Which pressure brings ZrNi2Si2 (I4/mmm) to the target longitudinal speed of sound?

We want the pressure that brings the longitudinal speed of sound of ZrNi2Si2 (I4/mmm) to 7.170 km/s, allowing 0.020 km/s either way. Calculations with PBEsol in VASP settle this. Calculations are only available at the following settings: 0, 2.5, 5 and 7.5 GPa.

Our first run is at 0 GPa and gives 6.799 km/s. A first run at the outermost setting gave a value that was too low. The only way to go from there is toward the other end, so we tried 5 GPa next and got 7.042 km/s. A straight line through the last two runs reaches the target at about 7.6 GPa. The nearest available setting is 7.5 GPa, which gives 7.156 km/s. This meets the target of 7.170 km/s within the tolerance, so no further runs are needed.